# Search over biaxial strain in the (0001) plane for a wanted volume per atom of Ti (hcp)

The biaxial strain in the (0001) plane at which the volume per atom of Ti (hcp) reaches 17.399 Å³, within 0.020 Å³, was determined by calculations with PBE in VASP. The answer has to be looked for among 0, +0.5, +1 and +1.5 %, since runs are possible at these settings only.

The first run, at +1.5 %, gave 17.597 Å³. So far the value is too high. The next setting, +1 %, was picked on the side indicated by the fact that stretching a crystal usually gives it more volume, and it gave 17.495 Å³. A straight line through the last two runs reaches the target at about +0.53 %. The nearest available setting, +0.5 %, was run next and gave 17.395 Å³. With this result the target of 17.399 Å³ is reached within the tolerance, and the search was ended after three runs.